The minimum direct gap of W2Mo2SeS7 (single layer) is to be brought to 1.747 eV, within 0.010 eV, by adjusting the biaxial strain in its plane. Each run is a GFN1-xTB calculation in tblite. The settings open to calculation are restricted to 0, +0.5, +1 and +2 %.

At +1 %, the starting point, the result is 1.605 eV. With the value too low and only one run available, the direction is unknown, and a second run at 0 % returns 1.741 eV. The result meets the target within the tolerance, and the search stops here, after two runs.